Target: volume per atom of GaInO3 (P6_3/mmc) equal to 11.18 Å³ within 0.03 Å³, varying biaxial strain in the (11-20) plane. Method LDA, code VASP 6.6.1. Only -4.5, -3, -1.5 and 0 % can be run, and nothing in between.

The initial calculation at 0 % gives 11.27 Å³.

The last value is too high, and stretching a crystal usually gives it more volume. The next setting is therefore -1.5 %, with a result of 11.11 Å³.

The search ends without a setting inside the tolerance. 11.18 Å³ lies between the results of the neighbouring settings -1.5 % and 0 %. Of the two, -1.5 % is closer, with 11.11 Å³. Drawing a straight line between both results gives about -0.8 % at the target.